## Reaching a target isotopically pure lattice thermal conductivity at 300 K in Al2O3 (R-3c) by varying the pressure

Goal: an isotopically pure lattice thermal conductivity at 300 K of 33.51 W/(m K) for Al2O3 (R-3c), within 0.40 W/(m K), by choosing the pressure. Method: PBEsol, run in Quantum ESPRESSO. Runs are available only at 0, 2, 4 and 6 GPa.

First run: at 4 GPa, the result is 38.72 W/(m K). The value lies above the target. One point does not fix the direction. So we try 6 GPa next, which gives 41.39 W/(m K).

By a linear estimate, the target lies at about 0.1 GPa. The nearest setting available is 0 GPa, which yields 33.66 W/(m K). This meets the target within the tolerance. The search took three runs.